We are looking for a crystal among 8 films that contain gallium whose surface energy is 1.007 J/m², to within 0.050 J/m². Each candidate is calculated with PET-OMAD-S+D3(BJ) in UPET 0.3.1, one after the other.

Below are the values of mean nearest-neighbour distance for all candidates, as obtained in earlier calculations.

| candidate | crystal structure | film | mean nearest-neighbour distance (Å) |
|---|---|---|---|
| GaCuTeS(11-20) | R3m | 4.0 Å | 2.29 |
| Ga2InN3(100) | Cmc2_1 | 9.9 Å | 1.93 |
| AlGaO3(100) | C2/m | 17.5 Å | 1.84 |
| Sc3Ga2N5(100) | C2/m | 4.5 Å | 1.97 |
| ScGaN2(100) | Pmn2_1 | 6.7 Å | 1.92 |
| Ga5AsP4(11-20) | R3m | 7.8 Å | 2.33 |
| Ga5SbAs4(010) | Cm | 8.1 Å | 2.45 |
| Al2Ga3P5(11-20) | R3m | 5.8 Å | 2.32 |

Earlier results for films that contain gallium show that those with a larger mean nearest-neighbour distance mostly have a lower surface energy. We use this to guide the choice of candidates.

For the first candidate, Ga2InN3(100), the result is 2.139 J/m². The result is above the target, which points to a crystal with a larger mean nearest-neighbour distance. Next is Al2Ga3P5(11-20) (2.32 Å), giving 1.266 J/m². A linear estimate from the two most recent results gives a mean nearest-neighbour distance of about 2.44 Å. The nearest remaining crystal is Ga5SbAs4(010), with 2.45 Å, and it gives 0.875 J/m². This falls short of the target. A candidate with a smaller mean nearest-neighbour distance is needed, and Ga5AsP4(11-20), with a mean nearest-neighbour distance of 2.33 Å, gives 1.113 J/m². After four runs, we stop here without a suitable crystal. To meet the target of 1.007 J/m², the mean nearest-neighbour distance should lie between 2.33 Å and 2.45 Å, as both our results and the search rule indicate. No remaining candidate has mean nearest-neighbour distance in that interval. The closest we came was Ga5AsP4(11-20), with 1.113 J/m².